We ask at which strain along [100] under uniaxial stress the density of W2MoSi6 (C222) reaches 8.46 g/cm³, within 0.01 g/cm³, and answer this with calculations using PBE in CP2K. Runs are available at 0, +0.8, +1.6 and +2.4 % and at no other settings.

The search starts at +0.8 %, where the result is 8.55 g/cm³.

The search now has a value that is too high. Because stretching a crystal usually lowers its density, it turns to +2.4 %, and this run produces 8.46 g/cm³. The value now falls within the tolerance, which ends the search after two runs.